## Which of the crystals of space group C2/m has the wanted band gap

Among 12 crystals of space group C2/m, one is sought whose band gap lies within 0.07 eV of 1.94 eV. Candidates are calculated one after the other, using PBE+D3(BJ) in GPAW 26.7.0.

Earlier calculations provide these values of the formation energy:

```
candidate,formation energy (eV/atom)
InAgCl4,-0.9810
GaSbTe2Se,-0.1962
LiBiI4,-1.0261
AgBiCl4,-0.8791
TaPtSe2S2,-0.5794
In4Se3S,-0.5134
PSeS,-0.0241
TaPtTe4,-0.2110
VSn2Se4S2,-0.4652
ZnPTe3,-0.0102
WMoS4,-0.9940
TiPtTe4,-0.4303
```

For crystals of space group C2/m, the band gap mostly falls as the formation energy rises. Earlier results show this. The choice of the next candidate follows it. First candidate: VSn2Se4S2, with a band gap of 0.00 eV. Too low. WMoS4 is chosen next for its lower formation energy of -0.9940 eV/atom. The result is 0.80 eV. Below the target. The search turns to LiBiI4, whose formation energy is -1.0261 eV/atom, a lower value. Its result is 1.96 eV. That is close enough to 1.94 eV. This crystal is the one looked for.